**Finding the thickness of a film with (111) faces at which W (bcc) reaches a target mean nearest-neighbour distance**

Calculations with MACE-MPA-0 in MACE are used to find the thickness of a film with (111) faces that brings the mean nearest-neighbour distance of W (bcc) to 2.5337 Å, within 0.0070 Å. Calculations can be done at 3.6, 7.3, 10.9 and 14.6 Å and at no other setting.

A first calculation at 7.3 Å yields 2.6258 Å.

With the value too high and the direction unknown after one run, the next run is at 10.9 Å. It yields 2.6620 Å.

The direction of the last step was wrong. A run on the other side, at 3.6 Å, gives 2.5386 Å.

This is within the tolerance, and the search ends.